At which pressure does the lattice parameter c of ScAgSe2 (P-3m1) come to 6.4566 Å, to within 0.0060 Å? Calculations with PET-OMAD-S in UPET are used to find out. Calculations are available only at the following settings: 0, 1, 2 and 3 GPa.

The search starts at 0 GPa, with a result of 6.4697 Å. Given that the present value is too high and that pressure usually shortens the lattice parameters, the appropriate next setting is 2 GPa. It gives 6.4164 Å. Since the results at 0 GPa and 2 GPa bracket the target, 1 GPa is tried next and yields 6.4418 Å. Of the available settings, 0 GPa and 1 GPa are neighbours whose results lie on either side of the target of 6.4566 Å, both outside the tolerance. 0 GPa gives the closest value, 6.4697 Å. The target would be reached at about 0.5 GPa on a straight line between the two results.